**Screening crystals of space group Pa-3 for a chosen mean nearest-neighbour distance**

The aim was to find, among 14 crystals of space group Pa-3, one whose mean nearest-neighbour distance is 1.93 Å to within 0.03 Å. I used PBE in VASP and calculated one candidate at a time.

Below, each candidate is listed with its known mean atomic mass.

| candidate | mean atomic mass (u) |
|---|---|
| RuTe2 | 118.8 |
| IrTe2 | 149.1 |
| CdSe2 | 90.1 |
| HgS2 | 88.2 |
| RhTe2 | 119.4 |
| SnTe2O6 | 52.2 |
| GeO2 | 34.9 |
| SnSe2 | 92.2 |
| CuS2 | 42.6 |
| FeTe2 | 103.7 |
| NbAs2 | 80.9 |
| PdSe2 | 88.1 |
| NiAs2 | 69.5 |
| PtP2 | 85.7 |

I relied on a trend seen in earlier results for crystals of space group Pa-3: where the mean atomic mass is higher, the mean nearest-neighbour distance is mostly larger as well.

My first calculation was for PdSe2. The result is 2.50 Å. The result lies above the target, so the next candidate was GeO2, with a lower mean atomic mass of 34.9 u. Its result is 1.95 Å. This crystal meets the target of 1.93 Å, and I ended the search here.